Calculations with SIESTA 5.4.2 at the PBE level are applied to 12 crystals that contain aluminium, one at a time, to find a crystal whose minimum direct gap is 1.60 eV within 0.10 eV. As a starting point, the formation energy of every candidate is available from earlier calculations, and these values are given in the following table.

<table>
<tr><th>candidate</th><th>structure</th><th>formation energy (eV/atom)</th></tr>
<tr><td>TaAl2SbO8</td><td>Cm</td><td>-2.3708</td></tr>
<tr><td>Al4SbP3</td><td>Amm2</td><td>-0.4586</td></tr>
<tr><td>LaAl2BiO6</td><td>P4/mmm</td><td>-2.7978</td></tr>
<tr><td>SrTiAl2O6</td><td>Imm2</td><td>-3.0348</td></tr>
<tr><td>LaSc2AlO6</td><td>R3</td><td>-3.3077</td></tr>
<tr><td>Al2GaN3</td><td>Cm</td><td>-1.2173</td></tr>
<tr><td>AlGaInAs3</td><td>Cm</td><td>-0.3641</td></tr>
<tr><td>Al5Ga2As5P2</td><td>R3m</td><td>-0.4995</td></tr>
<tr><td>Al3Ga3As5P</td><td>P3m1</td><td>-0.4446</td></tr>
<tr><td>SrLiAlF6</td><td>P-31c</td><td>-3.7965</td></tr>
<tr><td>Al4Ga2As5P</td><td>P3m1</td><td>-0.4652</td></tr>
<tr><td>LaTa2AlO8</td><td>P2</td><td>-2.9975</td></tr>
</table>

Among crystals that contain aluminium, earlier results indicate that a higher formation energy mostly goes together with a smaller minimum direct gap, which served as a guide in selecting the next candidate. The first calculation, for SrLiAlF6, returns 7.30 eV. Too high a result leads next to AlGaInAs3, whose formation energy of -0.3641 eV/atom is higher, and the calculation gives 0.35 eV. The linear estimate points to a formation energy of about -0.9814 eV/atom, and among the crystals still available Al2GaN3, at -1.2173 eV/atom, lies closest. It gives 3.26 eV. Drawing a straight line through the two most recent results places the target at a formation energy of roughly -0.7306 eV/atom, which leads to Al5Ga2As5P2 (-0.4995 eV/atom) and a result of 1.28 eV. Taken together, the results obtained so far and the rule that guided the search place the desired crystal at a formation energy between -1.2173 eV/atom and -0.4995 eV/atom, yet none of the untried candidates falls within that window. The closest value came from Al5Ga2As5P2, at 1.28 eV.